### Finding the thickness of a film with (11-20) faces that gives CdTe (wurtzite) the ionisation energy I want

The question is at which thickness of a film with (11-20) faces the ionisation energy of CdTe (wurtzite) reaches 5.37 eV, within 0.01 eV, and PBE calculations in VASP are used to find it. Runs are only possible at 4.7, 7, 9.3 and 11.6 Å, so the answer has to come from one of those settings.

The search begins at 4.7 Å, which gives 5.58 eV. The first run used the setting at the very end of the range, and its result was too high, so the search continued with the settings on the only side left, beginning with 7 Å. It gave 5.49 eV. Continuing in the same direction to 11.6 Å, since the previous step did not go far enough, gives 5.37 eV. The result is within the tolerance, which ends the search after three runs.